Question: at which biaxial strain in the (111) plane does the volume per atom of Li3TlTe3 (Pm-3m) reach 31.130 Å³, within 0.020 Å³? Calculations with PBE in the unnamed code answer it. Only the settings -0.5, 0, +0.5 and +1 % are available for runs.

The search starts at 0 %, which gives 31.248 Å³. So far the value is too high, and stretching a crystal usually gives it more volume. Hence the next run uses -0.5 %. Result: 31.143 Å³. With 31.143 Å³, the setting -0.5 % meets the target of 31.130 Å³.